The task is to find the pressure that puts the lattice parameter c of Ba2SiO4 (Pnma) at 10.18 Å, with a tolerance of 0.01 Å. We calculate with rigid-ion Morse, using LAMMPS. The available settings are 0, 1.5, 3 and 6 GPa. There are no runs at any other setting.

First run, at 0 GPa: 10.33 Å. The value so far is too high. Since pressure usually shortens the lattice parameters, the next setting to try is 3 GPa, on the side that this points to. It gives 10.18 Å. This lies within the tolerance of the target, and the search is done.